**Which of the films that contain oxygen has the electron affinity I want?**

Which of 12 films that contain oxygen has an electron affinity of 2.02 eV, within 0.10 eV? I calculated the electron affinity with r2SCAN in VASP 6.6.1, one candidate at a time. Before choosing, it helps to look at the band gap of the candidates, which earlier calculations have already supplied. The table below gathers them.

```
candidate       crystal structure    film  band gap (eV)
ZnCdO2(11-20)                 R3m   5.1 Å            1.3
SrBiIO2(100)                 Cmcm  11.7 Å            2.0
BaWO4(001)                 I4_1/a   6.3 Å            5.1
Ge2N2O(110)                Cmc2_1  19.7 Å            2.6
CaRu2O6(11-20)              P-31m  10.4 Å            0.3
SiGeO4(001)                P2_1/c   7.0 Å            3.6
KSbO3(10-11)                  R-3  18.2 Å            3.1
Nb2O5(010)                   Pmmn  19.3 Å            1.6
ZnO(110)                 P4_2/mnm  13.7 Å            1.4
ThHfSi2O8(100)              I-4m2   3.4 Å            4.2
Cu2O(111)                   Pn-3m   4.8 Å            0.9
CaZnO2(11-20)                R-3m   8.0 Å            1.8
```

For films that contain oxygen, earlier results show a clear tendency: a larger band gap mostly comes with a smaller electron affinity. I let this guide the choice.

The search opens with Nb2O5(010), whose electron affinity turns out to be 4.44 eV. That is too high, so next comes a crystal with a larger band gap: ThHfSi2O8(100), with 4.2 eV. It gives 3.03 eV. The result is above the target, so I picked BaWO4(001), whose band gap is larger at 5.1 eV. It gives 1.99 eV. That meets the target of 2.02 eV, so this crystal is the one.